### The strain along [1-100] under uniaxial stress at which GaInN2 (P3m1) has the wanted mean nearest-neighbour distance

The question is which strain along [1-100] under uniaxial stress gives GaInN2 (P3m1) a mean nearest-neighbour distance of 1.9940 Å, to within 0.0004 Å. I answered it with PBEsol calculations in VASP. Runs are only available at -1.5, -0.75, 0, +0.75 and +1.5 %.

I started at 0 % and got 1.9929 Å.

So far the result is too low. Because stretching a crystal usually moves its atoms apart, the setting moves to +0.75 %, which gives 1.9939 Å. That is close enough, so the search stops after two runs.